The band gap of GaAs (zinc blende) is to be brought to 1.512 eV, within 0.030 eV, by choosing the thickness of a film with (110) faces. The calculations use Quantum ESPRESSO with PBEsol. Calculations can be done at 4, 8, 12.1 and 16.1 Å and at no other setting.

The first run, at 16.1 Å, gives 0.814 eV.
A value that is too low at the outermost setting leaves a single direction open. The search therefore continues with 8 Å and obtains 0.925 eV.
Moving in the same direction, since the last step did not go far enough, the next run at 4 Å yields 1.492 eV.
That meets the target: at 4 Å the value is 1.492 eV, after three runs.